We want the volume per atom of Mo (bcc) to come to 16.310 Å³, within 0.100 Å³, by changing the share of Mo replaced by Ta. Calculations with PBEsol in Quantum ESPRESSO 7.5 show when it does. Only the settings 0, 25, 50, 75 and 100 % are available for runs.

A first run at 0 % gives 15.356 Å³. The first result, taken at an end of the range, was too low. That leaves settings on one side only, so we go on with 25 %, which yields 15.818 Å³.

A linear estimate from the last two runs points to about 52 %, so we run at 50 %, the closest setting, and get 16.331 Å³. This is within the tolerance, so the search stops here.